Here we search for one setting. What biaxial strain in the (100) plane brings the volume per atom of Mg2MnSe3 (Immm) to 20.29 Å³? We accept any result within 0.04 Å³. The runs use VASP with PBEsol. Runs are possible at -1, 0, +1 and +2 %, and at no other setting.

The first run is at −1 %. It gives 19.50 Å³.

So far the value is too low. Since stretching a crystal usually gives it more volume, the search moves to +1 %. That run gives 20.03 Å³.

A linear estimate gives about +2.0 %. We pick +2 %, the closest available setting. The run gives 20.30 Å³.

That meets the tolerance. No further runs are needed.